Calculations with PBEsol, run in VASP, are used to find the shear strain between [0001] and [11-20] that gives ScAlGaN3 (P3m1) a static permittivity of 52.05 within 0.70. Only the settings 0, +1.8, +3.6 and +5.4 % are available for runs.

A first run is made at 0 %. It gives 38.16. The first value, obtained at the extreme setting, falls short of the target. Only one side is left open, and the next run, with +3.6 %, gives 42.47. The direction was correct but the distance insufficient, so +5.4 % is tried next. It yields 51.67. This value meets the tolerance, and no further runs are needed.